## What biaxial strain in the (100) plane gives Al4CuRu (Cmmm) the wanted mean nearest-neighbour distance

I want the biaxial strain in the (100) plane at which Al4CuRu (Cmmm) has a mean nearest-neighbour distance of 2.6074 Å, to within 0.0005 Å. The runs are optB88-vdW calculations in CP2K. I can only run the calculations at -1.5, -1, -0.5 and 0 %.

I start at 0 %, which gives 2.6103 Å. Stretching a crystal usually moves its atoms apart. With the current value too high, that points me to −1 %, and the run there gives 2.6077 Å. That is inside the tolerance, and I need no further runs.